Which of the crystals of the CsCl type meets the lattice parameter a requirement

The task is to find which of 10 crystals of the CsCl type has a lattice parameter a of 2.98 Å, within 0.03 Å. We calculate the lattice parameter a one candidate at a time with r2SCAN in the unnamed plane-wave code.

The mean atomic mass is known beforehand for each candidate:

| candidate | mean atomic mass (u) |
|---|---|
| AlCo | 42.96 |
| CuZn | 64.46 |
| LuPd | 140.69 |
| GdRh | 130.08 |
| NiTi | 53.28 |
| NiAl | 42.84 |
| AlRu | 64.03 |
| CsCl | 84.18 |
| YHg | 144.75 |
| GaNi | 64.21 |

Among crystals of the CsCl type, those with a higher mean atomic mass mostly have a larger lattice parameter a, according to earlier results. We use this to choose the next candidate.

The search begins with LuPd. Its lattice parameter a comes out at 3.42 Å.

That is too high, so the next candidate has a lower mean atomic mass: CsCl, at 84.18 u. It gives 4.14 Å.

The result for CsCl moves away from the target, against the rule of thumb, so mean atomic mass is not the only factor. The search continues. To bring the value down, we pick a crystal with a lower mean atomic mass, NiAl at 42.84 u. It gives 2.86 Å.

The straight line through the two latest results hits the target near a mean atomic mass of 46.72 u. AlCo, at 42.96 u, is the nearest remaining choice and returns 2.82 Å.

The value for AlCo goes the wrong way despite its mean atomic mass. The rule of thumb has limits, and the search carries on. To raise the value, we pick a crystal with a higher mean atomic mass, NiTi at 53.28 u. It gives 2.99 Å.

The result lies within the tolerance, so this is the crystal we look for, found after five runs.